Selecting among crystals that contain aluminium by band gap

Calculations with PBEsol in Quantum ESPRESSO determine the band gap of 9 crystals that contain aluminium, one at a time, until one comes to 2.069 eV, within 0.100 eV. All calculations use crystal structures relaxed previously with PBE.

The candidates and their known mean atomic masses are:

| candidate | structure | mean atomic mass (u) |
|---|---|---|
| YAlO3 | R-3c | 33 |
| Al3SbAsP | Cm | 51 |
| AlB5N6 | P3m1 | 14 |
| SrHfAl2O6 | R32 | 42 |
| Ti3Al3Ru2 | Pmm2 | 53 |
| Ti6AlSiC4 | P-6m2 | 33 |
| Al2PtRh | P4/mmm | 88 |
| Al3SbP2 | Cc | 44 |
| AlInO3 | R3c | 38 |

The choice among crystals that contain aluminium is guided by earlier results. Within crystals that contain aluminium, a higher mean atomic mass mostly comes with a smaller band gap.

1. The first candidate is Ti3Al3Ru2, with a band gap of 0.000 eV.
2. The target lies above this value, so YAlO3, at a lower mean atomic mass of 33 u, is calculated next: 4.997 eV.
3. Linear estimation places the target at a mean atomic mass near 45 u. Among the candidates left, Al3SbP2 lies nearest, at 44 u, and its result is 1.122 eV.
4. A straight line through the last two points suggests a mean atomic mass of about 41 u, so SrHfAl2O6, with 42 u, is next. It gives 3.708 eV.

Closest result: Al3SbP2, with 1.122 eV. According to the results and the search rule, the wanted mean atomic mass lies between 42 u and 44 u. None of the untried candidates has a value there.